This entry determines the shear strain between [001] and [110] at which Ti2Pt2SiGe (P-4m2) attains a band gap of 2.214 eV, within a tolerance of 0.020 eV. The calculations use r2SCAN0 and were run in VASP. Before these calculations, the structures were relaxed with a different method, PBEsol. It should be understood that results can be obtained solely at 0, +2.25, +4.5 and +6.75 %.

The search begins at 0 %, where the value obtained is 2.561 eV. The first run used a setting at one end of the available range, and its result was too high. Only settings on one side therefore remain, and the next run uses +2.25 %, which gives 2.463 eV.

According to a straight line through the last two points, the target lies at about +8.0 %. Of the available settings, +6.75 % is nearest. It yields 2.208 eV. It agrees with the target of 2.214 eV within the tolerance, which concludes the search.